### A search for a wanted ionisation energy among films that contain barium

Which of 13 films that contain barium has an ionisation energy of 7.280 eV, within 0.100 eV? Calculations in GPAW with HSE06@PBE answer this, one candidate after another. The structures used here were not relaxed with the same method. Their relaxation had been done with PBE. The table below gives the band gap for each candidate. These values come from earlier calculations.

```
candidate         crystal structure                     film  band gap (eV)
BaSr2CaO4(11-20)                  –   8 Å, Ca at the surface           3.27
BaF2(111)                  fluorite                   10.8 Å           8.04
Ba2SnO4(001)                 I4/mmm                   20.2 Å           3.79
BaPbCl4(110)                      –  10 Å, Pb at the surface           4.81
BaAg2SnSe4(001)                I222                    4.3 Å           2.50
BaAg2SnS4(001)                 I222                   12.5 Å           1.87
BaCl2(110)                        –  10 Å, Ba at the surface           6.03
Ba2AgSb(110)                Heusler                   14.8 Å           0.59
BaWO4(001)                   I4_1/a                   12.9 Å           6.27
BaO2(001)                    I4/mmm                   10.4 Å           4.12
BaMgC2O6(11-20)                R-3m                   10.2 Å           5.83
BaSrCl2F2(110)                 Imma                    8.6 Å           6.39
BaPbSeS(11-20)                  R3m                    6.8 Å           1.82
```

For films that contain barium, earlier results link band gap and ionisation energy. When the band gap is larger, the ionisation energy is mostly higher as well. This guides the search.

The first candidate is BaAg2SnS4(001). Its ionisation energy comes out at 5.712 eV.

The result is too low. The search moves to a larger band gap. The next candidate is Ba2SnO4(001), at 3.79 eV. It yields 4.968 eV.

With Ba2SnO4(001), the value moved the wrong way. The rule of thumb does not hold here. The band gap alone does not decide the result. We continue. Since the result is too low, the next candidate has a larger band gap. It is BaSrCl2F2(110), whose band gap is 6.39 eV. The calculation gives 7.528 eV.

The last two results define a straight line. That line reaches the target at a band gap of about 6.14 eV. Of the candidates left, BaCl2(110) is nearest (6.03 eV). It yields 7.234 eV.

This crystal meets the target within the tolerance. No further candidates are needed.